Search among crystals that contain tantalum for a crystal with a prescribed formation energy

Calculations with CP2K 2026.2 at the PBE level were carried out candidate by candidate to find which of 10 crystals that contain tantalum has a formation energy of -1.52 eV/atom within 0.08 eV/atom.

Each candidate's mean atomic mass, known in advance, is listed below.

```
candidate  structure  mean atomic mass (u)
Ba2TaSnO6     P4/mmm                    67
HfTa3O8       P4/mmm                    71
TaNbAl2O8       Immm                    38
Ta2Mo2CN3       P3m1                    76
Ta4NbC5       I4/mmm                    88
TaNbN2          Pmma                    75
Ta3NbN4         Pmm2                    86
Ta5WC2N4          Cm                    97
TaAuO4          P2/c                    74
TaNiSi2       Pmn2_1                    74
```

In earlier results for crystals that contain tantalum, crystals with a higher mean atomic mass mostly had a higher formation energy as well, which guides the selection here. The first candidate is TaNbN2, with a calculated formation energy of -1.18 eV/atom. The value lies above the target, and the next candidate, HfTa3O8, has a lower mean atomic mass of 71 u. It yields -2.63 eV/atom. With the result below the target, we turned to TaAuO4, whose mean atomic mass of 74 u is higher, and found -1.53 eV/atom. Since this lies within the tolerance, this crystal is the one that was looked for, and three runs were needed in all.